### Setting the biaxial strain in the (001) plane to match a wanted maximum zone-centre phonon frequency without LO shift for SiGe3 (P-4m2)

Goal of this workflow: a maximum zone-centre phonon frequency without LO shift of 400.17 cm⁻¹ (within 1.00 cm⁻¹) for SiGe3 (P-4m2), reached by adjusting the biaxial strain in the (001) plane. Each run is an LDA calculation in CP2K. The settings available for a run are 0, +1.2, +2.4 and +3.6 %, and nothing in between.

The first run, at 0 %, gives 404.28 cm⁻¹. With the first run at the end of the range already too high, every remaining candidate lies on one side. The workflow picks +1.2 % and obtains 397.06 cm⁻¹. Between 0 % and +1.2 %, two adjacent settings, the result crosses 400.17 cm⁻¹, but neither lands within the tolerance. The nearest result is 397.06 cm⁻¹, from +1.2 %. Interpolating linearly between them gives an estimate of about +0.7 %.